Reaching a set minimum direct gap in ZnO (wurtzite) by varying the thickness of a film with (10-10) faces

I looked for the thickness of a film with (10-10) faces at which the minimum direct gap of ZnO (wurtzite) hits 1.002 eV (tolerance 0.020 eV), using PBEsol in the unnamed code. Runs are only available at 5.6, 8.4, 11.2 and 14 Å.

At 14 Å the result is 0.794 eV. Since the starting run used an extreme setting and fell short, everything left lies on one side of it. 8.4 Å is next and gives 1.005 eV. Close enough to 1.002 eV, so that ends the search after two runs.